Among 10 crystals of space group Cmc2_1 that contain nitrogen, we look for a crystal whose mean nearest-neighbour distance equals 1.77 Å within 0.02 Å. Each candidate is calculated in turn with PET-MAD-S 1.6 in UPET 0.3.1.

For every candidate, the mean atomic mass is already known and appears in the following table.

| candidate | mean atomic mass (u) |
|---|---|
| AlB2N3 | 15.1 |
| Hf2N2O | 80.2 |
| HC2N3 | 11.2 |
| Al2InN3 | 35.1 |
| Ga3AsN2 | 52.0 |
| LiSi2N3 | 17.5 |
| ZrMo2N3 | 54.2 |
| Ti2SN2 | 31.2 |
| Ga3SbN2 | 59.8 |
| BaSrSi2N4 | 42.1 |

Among crystals of space group Cmc2_1 that contain nitrogen, a higher mean atomic mass mostly goes with a larger mean nearest-neighbour distance in earlier results. We use this trend to choose the next candidate. We start with Ga3SbN2, whose mean nearest-neighbour distance comes out at 2.10 Å. Since the result is too high, the next candidate has a lower mean atomic mass. For Ti2SN2 (31.2 u), we obtain 1.98 Å. This is too high, so we turn to a crystal with a lower mean atomic mass: AlB2N3, with 15.1 u, gives 1.61 Å. The last two results place the target at a mean atomic mass of about 22.1 u on a straight line. Nearest among the remaining crystals is LiSi2N3 (17.5 u), which gave 1.77 Å. This crystal is the one sought, and the search ends.